The aim is to find the pressure at which the minimum direct gap of BaAlGeH (P3m1) reaches 1.173 eV, within 0.007 eV. Calculations with PBEsol in Quantum ESPRESSO 7.5 are used to answer this. Because the runs were restricted to 0, 2, 4 and 8 GPa, intermediate settings are not considered here.

At 8 GPa, the initial calculation yields 1.307 eV. Because the opening run at the extreme end of the range already produced a value above the target, the search could move in one direction only. At 4 GPa the result was 1.237 eV. According to a linear estimate from the last two runs, the target lies at about 0.3 GPa. A run at the nearest available setting, 0 GPa, gives 1.169 eV. This lies within the tolerance, and the search ends.